The task is to find the pressure that brings the lattice parameter b of NiSi (Pnma) to 3.3257 Å within 0.0008 Å. I use r2SCAN in VASP 6.6.1 for each run. For the calculations, I am limited to 0, 2, 4, 6 and 8 GPa.

I start at 0 GPa, which gives 3.3287 Å. With the value too high, I use the fact that pressure usually shortens the lattice parameters and pick 2 GPa next. This gives 3.3258 Å. The result lies within the tolerance, and I end the search.